This search covers 16 crystals of space group P6/mmm. The target product of resistivity and mean free path is 14.9 ×10⁻¹⁶ Ω m², with a tolerance of 0.3 ×10⁻¹⁶ Ω m². One candidate at a time is calculated with PBEsol, using the unnamed plane-wave code. The table below gives the volume per atom for each candidate. These values come from earlier calculations.

| candidate | volume per atom (Å³) |
|---|---|
| Cu2W | 12.71 |
| VB2 | 7.66 |
| NbP2 | 14.36 |
| TiCu2 | 12.76 |
| ScP2 | 16.14 |
| TaCu2 | 13.32 |
| LaCu2 | 19.77 |
| CoSn | 16.39 |
| Al2Mo | 14.85 |
| LiPt5 | 17.25 |
| Ni3Sn2Sb | 16.87 |
| ZrC2 | 9.39 |
| LiCu2 | 12.17 |
| SrSi2 | 22.04 |
| BaSn5 | 30.88 |
| LaRu2 | 21.94 |

Earlier results for crystals of space group P6/mmm help here. In them, volume per atom and product of resistivity and mean free path mostly increase together. The choice of candidate follows from this. The first candidate is NbP2. Its product of resistivity and mean free path comes out at 5.6 ×10⁻¹⁶ Ω m². The result is too low. The search moves to a larger volume per atom. The next candidate is BaSn5, at 30.88 Å³. It yields 15.1 ×10⁻¹⁶ Ω m². The result lies within the tolerance. So this is the crystal sought.